**Search of crystals of space group P-3m1 for a crystal of given elastic constant C33**

Which of 13 crystals of space group P-3m1 has an elastic constant C33 of 261.35 GPa, within 10.00 GPa? I calculate the elastic constant C33 one candidate at a time with SevenNet-l3i5+D3(BJ) in SevenNet 0.13.0.

The table below lists the formation energy of every candidate, taken from earlier calculations.

| candidate | formation energy (eV/atom) |
|---|---|
| GdY2N3 | −1.830 |
| AlGaCu2O4 | −1.720 |
| LaScF6 | −3.992 |
| ScGa2InO6 | −2.284 |
| GdScF6 | −3.989 |
| CeCuSiH | −0.536 |
| HfSn4Se10 | −0.565 |
| YGa2InO6 | −2.276 |
| Hf2Se3S | −1.428 |
| Zn2Al2Se5 | −0.657 |
| Mg3Sb2 | −0.339 |
| Mg2GeO4 | −2.368 |
| Al2Cd2Se5 | −0.649 |

For crystals of space group P-3m1, earlier results show formation energy and elastic constant C33 mostly moving in opposite directions: a higher formation energy usually means a lower elastic constant C33. I pick candidates accordingly.

The first candidate is HfSn4Se10, and its elastic constant C33 comes out as 30.23 GPa.

Too low. I pick ScGa2InO6, with a lower formation energy of −2.284 eV/atom, and get 265.61 GPa.

This crystal meets the target, which ends the search after two runs.